Target: a volume per atom of 9.901 Å³ for Mg3ZnO4 (C2/m), tolerance 0.010 Å³. Variable: biaxial strain in the (001) plane. Calculations: PBE in VASP 6.6.1. Calculations can be carried out for 0, +0.5, +1 and +1.5 % only, and at no other setting.

A first calculation at 0 % returns 9.733 Å³. Status: too low. Because stretching a crystal usually gives it more volume, the search moves to +1 %, which yields 9.863 Å³. By a linear estimate, the target lies at about +1.29 %. Running at the nearest available setting, +1.5 %, gives 9.929 Å³. The results for the adjacent settings +1 % and +1.5 % enclose 9.901 Å³, yet each lies outside the tolerance. The closest result belongs to +1.5 % and amounts to 9.929 Å³. Joining the two results by a straight line gives an estimate of about +1.29 % for the target.